The target is a volume per atom of 26.80 Å³ for InP (zinc blende), within 0.03 Å³, and the setting to find is the strain along [111] under uniaxial stress. The runs used GFN1-xTB in tblite. The setup allows runs at -2.4, -1.2, 0, +1.2 and +2.4 % and at no other settings.

The first setting is -1.2 %. The result is 26.52 Å³.

The value so far is too low. Since stretching a crystal usually gives it more volume, the next run was +1.2 %, which gave 26.80 Å³.

This meets the target of 26.80 Å³ within the tolerance, and the search stops after two runs.